### Pressure required for a target lattice parameter a in Cs2SnCl6 (Fm-3m)

Calculations with PBEsol in VASP 6.6.1 were used to find the pressure at which the lattice parameter a of Cs2SnCl6 (Fm-3m) came to 9.6817 Å, to within 0.0400 Å. Runs were available for 0, 1.5, 3, 4.5 and 6 GPa, and only for these.

The run at 0 GPa came first and yielded 10.3463 Å.

The value so far was too high. Because pressure usually shortens the lattice parameters, the next run used 1.5 GPa, which gave 10.0206 Å.

Taking a straight line through the previous two runs, the target lay at about 3.1 GPa. 3 GPa was the nearest setting available and gave 9.8212 Å.

From the last two runs, a linear estimate placed the target near 4.0 GPa. Since 4.5 GPa was the closest available setting, it was used, giving 9.6787 Å.

The result lay within the tolerance of the target, so no further runs were made.